**Matching a chosen minimum direct gap within a set of crystals that contain gallium**

We calculate the minimum direct gap of 9 crystals that contain gallium with PBE in VASP, one candidate at a time, until one comes within 0.05 eV of 0.39 eV. We started from structures that had been relaxed with PBEsol.

The following table gives the mean atomic mass of each candidate, known before the search starts.

```
candidate  structure  mean atomic mass (u)
Sc3Ga2N5        Immm                    34
AlGaInSb3       Imm2                    96
YSc3Ga2N6       P3m1                    37
AlGaInAs3       P3m1                    73
YSc2GaN4        C2/m                    38
Al2Ga3Sb5        R3m                    87
ScGaInN3          Cm                    45
GaInS2        Pmn2_1                    62
YGa2In3N6       P3m1                    55
```

For crystals that contain gallium, earlier calculations suggest that as mean atomic mass rises, minimum direct gap tends to fall. The choice of the next candidate follows this trend.

1. First up is Sc3Ga2N5. The calculation gives a minimum direct gap of 1.08 eV.
2. Too high, so we pick a candidate with a higher mean atomic mass. GaInS2 has 62 u and gives 1.80 eV.
3. This did not go as the rule of thumb suggested: GaInS2 took us further from the target, so there is more to it than the mean atomic mass. We need to come down, so we try AlGaInSb3, whose mean atomic mass of 96 u is higher. The calculation gives 0.26 eV.
4. A straight line through the last two results puts the target at a mean atomic mass of about 93 u. Of the candidates left, Al2Ga3Sb5 comes nearest with 87 u, and it gives 0.38 eV.

Since the value is within the tolerance, this is the crystal the search was meant to find.